Crystals that contain aluminium: screening by shear modulus

Target shear modulus: 29.26 GPa, within 2.00 GPa. Candidates: 15 crystals that contain aluminium. Calculated one by one, PET-OMAD-S+D3(BJ), UPET 0.3.1.

Mean nearest-neighbour distance of the candidates, from earlier calculations:

```
candidate           mean nearest-neighbour distance (Å)
Al2GaIn2As5 (R3m)                                 2.476
AlGaInP3 (P3m1)                                   2.366
AlSb (zinc blende)                                2.636
AlIn3P4 (Pmm2)                                    2.434
Al2Ga3As2P3 (R3m)                                 2.362
AlGaInSb3 (Cm)                                    2.647
AlIn3Sb2As2 (Fmm2)                                2.569
Al2BSbAs2 (I-4m2)                                 2.330
GaAlP2 (R3m)                                      2.339
AlN (rock salt)                                   2.009
Al3GaTe2SeS (P3m1)                                2.483
Al4As3P (P-43m)                                   2.392
ScAl2GaN4 (P-42m)                                 1.925
Al3InAs2N2 (C2)                                   2.074
Al3GaSb2As2 (Pm)                                  2.480
```

Among crystals that contain aluminium, earlier results link a larger mean nearest-neighbour distance to a lower shear modulus in most cases. The choice follows this. Al4As3P first. Result: 37.05 GPa. Over target, so larger mean nearest-neighbour distance next. Candidate Al2GaIn2As5, mean nearest-neighbour distance 2.476 Å. Result: 29.89 GPa. That matches the target of 29.26 GPa. This is the crystal we looked for.